The question is which of 11 crystals of the Cu3Au type has a minimum optical phonon frequency of 40.6 cm⁻¹, within 4.0 cm⁻¹. We calculate the minimum optical phonon frequency one candidate at a time with r2SCAN in VASP 6.6.1.

The volume per atom for each candidate is already known from earlier calculations:

| candidate | volume per atom (Å³) |
|---|---|
| AuPt3 | 15.833 |
| ThPt3 | 18.778 |
| Pt3Rh | 14.944 |
| LaHg3 | 26.813 |
| Al3Co | 13.261 |
| NbRh3 | 14.481 |
| YGa3 | 19.155 |
| LaPd3 | 18.560 |
| TaRh3 | 14.492 |
| Fe3Pt | 13.109 |
| InCd3 | 22.676 |

Among crystals of the Cu3Au type, those with a larger volume per atom mostly have a lower minimum optical phonon frequency, judging by earlier results. That shapes which candidate we try. We start with NbRh3. Its minimum optical phonon frequency is 149.4 cm⁻¹. Above target, so on to InCd3, where the volume per atom is larger (22.676 Å³). It gives 56.4 cm⁻¹. That is too high, so we move to a crystal with a larger volume per atom: LaHg3, at 26.813 Å³. It gives 41.3 cm⁻¹. This is the crystal we were looking for, so the search stops after three runs.